This search asks which of 8 crystals that contain nitrogen has a formation energy of -0.8342 eV/atom to within 0.0300 eV/atom. Candidates are calculated one by one with PBEsol+D3, using SIESTA 5.4.2. Here are the mean nearest-neighbour distances of the candidates, from calculations done before.

\begin{tabular}{lr}
\hline
candidate & mean nearest-neighbour distance (Å) \\
\hline
In6SbAs3N2 (P3m1) & 2.4200 \\
AlGa3In2N6 (P31m) & 1.9497 \\
KNO2 (Imm2) & 1.6455 \\
Si2SnN4 (P2\_1/m) & 1.7779 \\
Si3Ge3N8 (Pm) & 1.7666 \\
Ga5Sb4N (I-4) & 2.3077 \\
In2PN (Cm) & 2.2790 \\
Ga6SbAs3N2 (P3m1) & 2.2268 \\
\hline
\end{tabular}

Among crystals that contain nitrogen, a larger mean nearest-neighbour distance has in earlier results mostly gone with a higher formation energy, and we use this to pick the next candidate.

1. The first candidate is Ga6SbAs3N2, and its formation energy comes out as -0.1197 eV/atom.
2. This is too high, so we go to a crystal with a smaller mean nearest-neighbour distance: Si2SnN4, whose mean nearest-neighbour distance is 1.7779 Å. It gives -0.8266 eV/atom.

This crystal meets the target of -0.8342 eV/atom, so the search stops after two runs.